The question was which of these 12 crystals that contain strontium has a maximum zone-centre phonon frequency without LO shift of 359.1 cm⁻¹, give or take 20.0 cm⁻¹. I ran the candidates one by one with PET-OMat-S in UPET. Here is the mean nearest-neighbour distance of each candidate from earlier calculations.

| candidate | structure | mean nearest-neighbour distance (Å) |
|---|---|---|
| Sr2ZnAsP | Cmc2_1 | 2.7448 |
| Sr2PdTeO6 | I4/m | 2.1189 |
| Sr2ZrSnO6 | Fm-3m | 2.2376 |
| SrP6 | Pm-3m | 2.3354 |
| Sr3Rh2S7 | I4/mmm | 2.5594 |
| SrZrN2 | R-3m | 2.3773 |
| SrMg2Al2 | Cm | 2.8928 |
| SrRu2SnO6 | Fm-3m | 2.1481 |
| SrAl2Ag | P4/mmm | 2.9528 |
| BaSrV2O6 | P-6m2 | 2.1403 |
| SrRu2PbO6 | Fm-3m | 2.1553 |
| SrAg2Se2 | P-3m1 | 2.8387 |

The choice follows a trend seen for crystals that contain strontium: where the mean nearest-neighbour distance is larger, the maximum zone-centre phonon frequency without LO shift is mostly lower.

The first candidate was Sr2ZrSnO6. Its maximum zone-centre phonon frequency without LO shift came out at 800.4 cm⁻¹. The value was too high, so the next candidate needed a larger mean nearest-neighbour distance. SrMg2Al2 has 2.8928 Å. Its result was 332.6 cm⁻¹. A straight line through the two latest results hits the target at a mean nearest-neighbour distance of about 2.8557 Å. The best match left is SrAg2Se2, at 2.8387 Å, and it gave 154.7 cm⁻¹. The result for SrAg2Se2 moved away from the target, against the rule of thumb. So mean nearest-neighbour distance isn't all that counts. I carried on with the search. To raise the result, the next crystal has a smaller mean nearest-neighbour distance: SrZrN2, 2.3773 Å, giving 572.7 cm⁻¹. A linear estimate from the last two results points to a mean nearest-neighbour distance near 2.6131 Å. The closest remaining candidate is Sr3Rh2S7 (2.5594 Å). The result was 358.1 cm⁻¹. The answer is Sr3Rh2S7, with 358.1 cm⁻¹. I needed five runs in total.